## Formation energy among crystals that contain tellurium

For 11 crystals that contain tellurium, the formation energy is calculated successively with SevenNet-0+D3(BJ) in SevenNet 0.13.0 until one is found with a value of -0.3827 eV/atom, within 0.0100 eV/atom.

Previous calculations have established the mean nearest-neighbour distance of each candidate, and these values are summarized in the table.

```json
[
  {"candidate": "Sb4Te5Se", "structure": "Cm", "mean nearest-neighbour distance (Å)": 2.974},
  {"candidate": "Bi5SbTe5Se4", "structure": "P3m1", "mean nearest-neighbour distance (Å)": 2.994},
  {"candidate": "InCdAsTe", "structure": "R3m", "mean nearest-neighbour distance (Å)": 2.683},
  {"candidate": "In3TeSeS", "structure": "Cm", "mean nearest-neighbour distance (Å)": 2.639},
  {"candidate": "Bi3SbTe3S3", "structure": "R3m", "mean nearest-neighbour distance (Å)": 2.909},
  {"candidate": "W4Te3Se5", "structure": "P3m1", "mean nearest-neighbour distance (Å)": 2.603},
  {"candidate": "GaInTeSe", "structure": "P3m1", "mean nearest-neighbour distance (Å)": 2.632},
  {"candidate": "Sb2Te3", "structure": "C2/m", "mean nearest-neighbour distance (Å)": 2.920},
  {"candidate": "InSbTe2S", "structure": "R3m", "mean nearest-neighbour distance (Å)": 2.858},
  {"candidate": "WMoTe2Se2", "structure": "P-6m2", "mean nearest-neighbour distance (Å)": 2.633},
  {"candidate": "Sb4Te3Se3", "structure": "Pm", "mean nearest-neighbour distance (Å)": 2.890}
]
```

For crystals that contain tellurium, the mean nearest-neighbour distance and the formation energy have been found to rise together in most cases, which informs the selection of the next candidate.

Starting with InCdAsTe, the calculated formation energy amounts to -0.2284 eV/atom.

Because this value is above the target, the next calculation concerns W4Te3Se5, whose mean nearest-neighbour distance is smaller, at 2.603 Å. It returns -0.4388 eV/atom.

A linear estimate from the last two results puts the target near a mean nearest-neighbour distance of 2.624 Å. Of the candidates still available, GaInTeSe, at 2.632 Å, is closest, and its calculation yields -0.3765 eV/atom.

Accordingly, this is the crystal sought, and no further candidates need to be examined.